Finding the share of Pt replaced by Ir that gives Pt (fcc) the wanted transverse speed of sound

We want to know at what share of Pt replaced by Ir the transverse speed of sound of Pt (fcc) comes to 3.233 km/s, give or take 0.080 km/s. To find out, we run PET-OMAD-S in UPET. You can pick from 0, 25, 50, 75 and 100 %, and no other settings are possible for the runs.

Our starting point is 100 %, with a result of 3.382 km/s.

The first run, at the outermost setting, gave a value that is too high. With that, the search can only move in one direction. Next comes 75 %, with a result of 2.972 km/s. No available setting hits the target. The settings 75 % and 100 % are neighbours, and 3.233 km/s falls between their results without either coming close enough. The best we have is 100 %, which gives 3.382 km/s. Interpolating linearly between them, the target would be reached at about 91 %.